**Finding the strain along [0001] under uniaxial stress that gives Hf3Zn2Au (P-3m1) the density we want**

At what strain along [0001] under uniaxial stress does the density of Hf3Zn2Au (P-3m1) reach 13.259 g/cm³, to within 0.006 g/cm³? In this example we answer that question with PBEsol calculations in Quantum ESPRESSO 7.5. Only the following settings are available for the runs: 0, +1, +2 and +3 %.

We begin at 0 %, which gives 13.310 g/cm³. With the value currently too high, we can use the fact that stretching a crystal usually lowers its density. This points us to +2 %, which gives 13.228 g/cm³. A straight line through the last two runs reaches the target at about +1.2 %. The nearest setting available is +1 %, which gives 13.258 g/cm³. This lies within the tolerance, so the search is finished after three runs.